Which of the films that contain yttrium has the minimum direct gap we want

We have 10 films that contain yttrium and want the one whose minimum direct gap is 4.17 eV, within 0.09 eV. Each candidate gets its own PBEsol calculation in GPAW, one after another.

Here is the mean nearest-neighbour distance for each candidate, taken from earlier calculations:

| candidate | crystal structure | film | mean nearest-neighbour distance (Å) |
|---|---|---|---|
| YN(001) | rock salt | 9.7 Å | 2.3256 |
| YAlO3(11-20) | R-3c | 10.5 Å | 1.9373 |
| YVPb2O6(010) | Amm2 | 9.3 Å | 1.9701 |
| CaYAsS(110) | P4/mmm | 8.5 Å | 2.8105 |
| Y2O3(0001) | R-3c | 5.0 Å | 2.0906 |
| Y4TeSeC2(11-20) | – | 7 Å, Te at the surface | 2.4581 |
| YScInN3(110) | I4mm | 4.7 Å | 2.2061 |
| NaLiY2Se4(010) | C2/m | 8.1 Å | 2.6923 |
| YAl2N3(110) | Cmc2_1 | 5.0 Å | 1.9021 |
| YAuSn(110) | half-Heusler | 4.7 Å | 2.7730 |

So, going by earlier results for films that contain yttrium, a larger mean nearest-neighbour distance mostly means a smaller minimum direct gap, and that is how the candidate is chosen. First up is YAuSn(110), which gives 0.39 eV. We're below the target, so we pick YAlO3(11-20), whose mean nearest-neighbour distance of 1.9373 Å is smaller. That gives 4.12 eV. With that result, close to 4.17 eV, this crystal is the one the search was looking for.